# In search of the right pressure: the lattice parameter a of Cr (bcc)

Using PBEsol in GPAW, I looked for the pressure at which the lattice parameter a of Cr (bcc) equals 2.788 Å to within 0.001 Å. I could only run the calculations at 0, 3, 6 and 9 GPa, so the answer has to come from those settings.

At 3 GPa, the result is 2.806 Å.

So far the value was too high. It is well established that pressure usually shortens the lattice parameters, so the next setting to try was 6 GPa, and it gave 2.797 Å.

By a straight line through the last two points, the target should lie around 9.0 GPa. At 9 GPa, the nearest setting, the result is 2.788 Å.

That result lies within the tolerance, so three runs were all it took.

The table below lists every run I have just described, in the order in which I carried them out.

| pressure (GPa) | a (Å) |
|---|---|
| 3 | 2.806 |
| 6 | 2.797 |
| 9 | 2.788 |